The mean nearest-neighbour distance of Pd2RhIr (C2/m) as a function of strain along [001] under uniaxial stress

For Pd2RhIr (C2/m), the strain along [001] under uniaxial stress is sought at which the mean nearest-neighbour distance comes to 2.6909 Å, with a tolerance of 0.0020 Å. Each run uses MACE-MPA-0 as implemented in MACE. The available runs are restricted to the settings -3, -2, -1 and 0 %.

At 0 %, the first run yields 2.7401 Å. The last value was too high. Because stretching a crystal usually moves its atoms apart, the search continued at -2 %, where the value is 2.7073 Å.

The last two results, joined by a straight line, reach the target at roughly -3.0 %. At -3 %, the nearest available setting, the result is 2.6909 Å. This lies within the tolerance, and the search is complete after three runs.